At what share of Mo replaced by W does the formation energy of Mo2Te3Se (Pmm2) come to −0.265 eV/atom, within 0.009 eV/atom? Calculations with rev-vdW-DF2 in Quantum ESPRESSO answer this. The available settings are limited to 0, 25, 50, 75 and 100 %.

We start at 0 % and get −0.349 eV/atom.

The first run already used a setting at one end of the range, and its result came out too low. That leaves only the settings on one side, so the next run uses 50 %, which gives −0.263 eV/atom.

That is within the tolerance, so the search ends here.